The question here is which biaxial strain in the (001) plane brings the band gap of Ge4TeSe2S (Pm) to 1.247 eV, within 0.007 eV. We answer it with HSE06 calculations in PySCF 2.15.1. These calculations start from structures that had already been relaxed with another method, rVV10. The possible settings are 0, +0.75, +1.5 and +2.25 %. Runs at other values are not an option.

At +0.75 %, the first calculation comes out at 1.214 eV. Since the result falls short and one run says nothing about the direction, we try +2.25 %, which gives 1.274 eV. The linear estimate from the last two runs is about +1.58 %. The nearest setting to that is +1.5 %, and the run there gives 1.248 eV. This meets the target of 1.247 eV within the tolerance, so no further runs are needed. In all, the search took three runs.